Volume per atom of C (diamond) as a function of share of C replaced by Si

Which share of C replaced by Si gives C (diamond) a volume per atom of 7.584 Å³, within 0.700 Å³? This is found by calculation, with PET-MAD-S 1.6 in UPET. Runs are possible only at 0, 25, 62.5, 75 and 100 %.

At 0 %, the first calculation gives 5.623 Å³. 25 % comes next and gives 7.956 Å³. The opening run, made at the end of the range, came out too low, which left only one direction to search. That meets the target of 7.584 Å³ within the tolerance, so no further runs are needed. Between the runs, an interpolation puts exactly 7.584 Å³ at about 21.0 %.